### Candidates among films with (110) faces for a specified electron affinity

This brief looks among 11 films with (110) faces for one with an electron affinity of 2.545 eV, with a tolerance of 0.200 eV. Runs use PBEsol+D3(BJ) in GPAW 26.7.0, one candidate at a time. The crystal structures were relaxed beforehand with PBEsol.

Earlier calculations supply the following band gaps for the candidates.

```json
[
  {"candidate": "GaN(110)", "crystal structure": "zinc blende", "film": "9.5 Å", "band gap (eV)": 1.68},
  {"candidate": "Cd2As2SO6(110)", "crystal structure": "–", "film": "11 Å, S at the surface", "band gap (eV)": 1.82},
  {"candidate": "SnSeS(110)", "crystal structure": "–", "film": "8 Å, S at the surface", "band gap (eV)": 0.67},
  {"candidate": "AlAgS2(110)", "crystal structure": "I-42d", "film": "4.0 Å", "band gap (eV)": 2.66},
  {"candidate": "Na4H3F(110)", "crystal structure": "P4/mmm", "film": "9.5 Å", "band gap (eV)": 3.42},
  {"candidate": "Cd2As2O7(110)", "crystal structure": "–", "film": "11 Å, O at the surface", "band gap (eV)": 1.89},
  {"candidate": "Na2HF(110)", "crystal structure": "P4/mmm", "film": "4.7 Å", "band gap (eV)": 3.89},
  {"candidate": "Al7Sb2As5(110)", "crystal structure": "–", "film": "14 Å, Sb at the surface", "band gap (eV)": 0.20},
  {"candidate": "InAs(110)", "crystal structure": "zinc blende", "film": "10.8 Å", "band gap (eV)": 0.70},
  {"candidate": "Cd2As2SeO6(110)", "crystal structure": "–", "film": "11 Å, Se at the surface", "band gap (eV)": 1.59},
  {"candidate": "AlN(110)", "crystal structure": "zinc blende", "film": "6.2 Å", "band gap (eV)": 2.51}
]
```

Earlier results for films with (110) faces show that those with a larger band gap mostly have a smaller electron affinity. I use this to guide the choice.

My first run is for Cd2As2SeO6(110). The electron affinity is 4.630 eV.

Above the target, so the next candidate should have a larger band gap. Na4H3F(110), at 3.42 eV, gives 0.834 eV.

Fitting a straight line to the last two results gives a band gap of about 2.60 eV. The nearest candidate left is AlAgS2(110), at 2.66 eV, which gives 3.665 eV.

The search closes without a hit. Aiming at 2.545 eV, I expected the wanted band gap to fall between 2.66 eV and 3.42 eV, following the results so far and the search rule. No candidate left untried falls in that range. My closest result was 3.665 eV, for AlAgS2(110).